## Searching films that contain silicon for a target ionisation energy

Which of 8 films that contain silicon has an ionisation energy of 9.2 eV, within 0.2 eV? The ionisation energy is calculated for one candidate at a time with HSEsol in the unnamed code. All structures were taken after a relaxation with PBE.

Previous calculations supply the following values of band gap:

```
candidate	crystal structure	film	band gap (eV)
SnSiO4(010)	–	10 Å, O at the surface	2.684
SiO2(100)	–	8 Å, O at the surface	6.444
SiC(10-10)	P6_3mc	10.7 Å, H-capped	3.469
Si2GeSn(11-20)	P3m1	10.3 Å, H-capped	1.595
Si3Sn(11-20)	R3m	10.2 Å, H-capped	1.537
Si2SO3(100)	–	8 Å, S at the surface	1.598
TiSiO4(100)	Cmmm	6.3 Å	4.819
Si3Ge4Sn2C(010)	Cm	3.9 Å	1.018
```

Earlier results for films that contain silicon show that those with a larger band gap mostly have a higher ionisation energy. This guides the choice among the candidates.

1. First comes SnSiO4(010), whose ionisation energy is 8.2 eV.
2. Too low. The next candidate should have a larger band gap, so we take SiC(10-10) (3.469 eV). Its result is 5.6 eV.
3. The result for SiC(10-10) moved away from the target, against the rule of thumb. So the band gap is not all that counts, and the search continues. To raise the result, we choose SiO2(100), whose band gap of 6.444 eV is larger. The calculation gives 10.0 eV.
4. Too high. The next candidate should have a smaller band gap, so we take TiSiO4(100) (4.819 eV). Its result is 9.1 eV.

The search stops here, since this crystal meets the requirement. It took four runs.